For 11 single layers that contain chlorine, the ionisation energy is not yet known. The crystal that reaches 4.7 eV, within 0.1 eV, is located by calculating the candidates successively with PBE in VASP 6.6.1. Listed below is the band gap of each candidate, as found in earlier calculations.

```
candidate   band gap (eV)
MgMnZn2Cl8            2.2
GaCl3                 3.9
ZnGeCl6               2.6
Ga2NCl                2.1
BTeCl                 2.3
H3ClO                 5.9
GaTeCl                2.3
Ge2NCl                0.7
ScFeCl6               0.8
In2NCl                0.9
BiCl3                 3.4
```

Within single layers that contain chlorine, earlier calculations show that a higher ionisation energy mostly accompanies a larger band gap. Candidates are chosen with this in mind.

For GaCl3, the first candidate, the calculation yields 8.0 eV. This is too high, so a crystal with a smaller band gap is taken next: ScFeCl6, whose band gap is 0.8 eV. It gives 7.5 eV. Since the value is too high, Ge2NCl is calculated next, its band gap (0.7 eV) being smaller. The result is 4.7 eV. This crystal is the one sought, and the search concludes after three runs.